**Search for a target basal-plane product of resistivity and mean free path among crystals that contain nickel**

The aim is to find which of 10 crystals that contain nickel has a basal-plane product of resistivity and mean free path of 6.1 ×10⁻¹⁶ Ω m², within 0.3 ×10⁻¹⁶ Ω m². The basal-plane product of resistivity and mean free path is calculated with PBEsol in VASP 6.6.1, one candidate at a time. From earlier calculations, the volume per atom is known for every candidate. The values are shown below.

| candidate | volume per atom (Å³) |
|---|---|
| TiNiSi4 (P4/mmm) | 14.434 |
| CoNi2Cu (R3m) | 10.592 |
| Al3Ni2Ru (P-3m1) | 12.268 |
| NiCu2 (I4/mmm) | 10.960 |
| MnCoNiPd (P4mm) | 12.258 |
| MnFeNi (P3m1) | 10.175 |
| NiRuGe2 (P4/mmm) | 13.053 |
| NiRh2 (I4/mmm) | 12.536 |
| Al3CoNiRh (P3m1) | 12.150 |
| Ni2AuPd (I-4m2) | 13.184 |

For crystals that contain nickel, earlier results show a general trend: where the volume per atom is larger, the basal-plane product of resistivity and mean free path is mostly larger. This trend guides the choice. The first candidate is MnFeNi, whose basal-plane product of resistivity and mean free path comes out as 4.3 ×10⁻¹⁶ Ω m². Since the result is below the target, a crystal with a larger volume per atom is chosen next. This is CoNi2Cu, whose volume per atom is 10.592 Å³, and its result is 5.5 ×10⁻¹⁶ Ω m². A straight line fitted to the previous two results reaches the target at a volume per atom of about 10.800 Å³. Of those not yet calculated, NiCu2 (10.960 Å³) comes nearest and yields 6.1 ×10⁻¹⁶ Ω m². That result is within the tolerance, so this is the crystal that was sought.